Searching among crystals of two elements for a crystal with a chosen volume per atom

This search looks among 13 crystals of two elements for a volume per atom of 19.872 Å³ within 0.500 Å³. Each candidate is calculated in turn with PET-OMat-S in UPET. Each candidate comes with a known mean atomic mass, listed here.

```
candidate	structure	mean atomic mass (u)
Co2Si	P6_3/mmc	48.7
Cr3Re	P4/mmm	85.5
CuSe	zinc blende	71.3
Ag3Rh	Cu3Au type	106.6
Co2Ru	P-3m1	73.0
Au2Sb	P4/nmm	171.9
RhTe	NiAs type	115.3
InAg2	Amm2	110.2
FeSi	zinc blende	42.0
SnP	rock salt	74.8
GaIn	C2/m	92.3
PdAs2	Pa-3	85.4
Bi3Sb	Cm	187.2
```

Guiding the choice is a rule from earlier results for crystals of two elements: a higher mean atomic mass mostly comes with a larger volume per atom.

1. A first calculation on FeSi yields 17.180 Å³.
2. Too low. Next is Co2Si, whose mean atomic mass of 48.7 u is higher, with a result of 10.698 Å³.
3. Against the rule of thumb, Co2Si lands further from the target, which shows that mean atomic mass alone does not decide. The search continues. Since the result is too low, InAg2 is chosen next for its higher mean atomic mass of 110.2 u, and it gives 19.787 Å³.

This crystal is the one that was looked for, and the search ends here.